The aim here is to find the pressure at which GeO2 (rutile) has a band gap of 1.237 eV, within 0.010 eV. The calculations use PBE in GPAW 26.7.0. Keep in mind that results exist only at 0, 1.5, 3 and 6 GPa.

The search begins at 6 GPa, with a result of 1.431 eV. An extreme setting was tried first. The value there is too high. Only one direction is left open. Setting 3 GPa is run next. It yields 1.285 eV. The last two points, joined by a straight line, hit the target at about 2.0 GPa. At 1.5 GPa, the nearest setting on offer, the result is 1.211 eV. Between the neighbouring settings 1.5 GPa and 3 GPa the result passes the target of 1.237 eV, but both miss it by more than the tolerance. So no setting fits. The closest one is 1.5 GPa, with 1.211 eV, and a straight line between the two results crosses the target at about 2.0 GPa.